Among 16 crystals that contain sulfur, I looked for one with a density of 4.97 g/cm³ to within 0.20 g/cm³. The calculations were done with PBE+D3(BJ) in VASP 6.6.1, one candidate at a time.

We already know the mean atomic mass of all the candidates. They are listed here:

| candidate | mean atomic mass (u) |
|---|---|
| Pt2Se3S (P-1) | 109.9 |
| Mo4Te6SeS (Pm) | 105.0 |
| GaAuSeS (Cm) | 94.4 |
| CuS2 (P6_3/mmc) | 42.6 |
| Ta4SeS (P4mm) | 139.1 |
| TaSnS4 (P3m1) | 71.3 |
| Ti4Te2Se3S3 (Pm) | 65.0 |
| WMoTe2SeS (P3m1) | 107.7 |
| HfSn3SeS7 (P3m1) | 69.8 |
| HfSeS (P2_1/m) | 96.5 |
| Hf2SnS6 (P-3m1) | 74.2 |
| ReMo3S8 (P-6m2) | 60.9 |
| TiNbSnS6 (P3m1) | 50.2 |
| ZrHf2Se3S3 (Cm) | 86.8 |
| Sn5Se9S (P3m1) | 89.1 |
| Re2W2SeS7 (Pm) | 87.0 |

For crystals that contain sulfur, earlier results suggest that the mean atomic mass and the density mostly rise together: a higher mean atomic mass tends to mean a higher density. I chose the candidates with this in mind. The first calculation, for Hf2SnS6, gave 5.64 g/cm³. Since the result is above the target, I moved to a lower mean atomic mass and took Ti4Te2Se3S3 (65.0 u), which gave 5.07 g/cm³. That matches the target of 4.97 g/cm³ within the tolerance, so this is the crystal I was looking for. It took two runs to find it.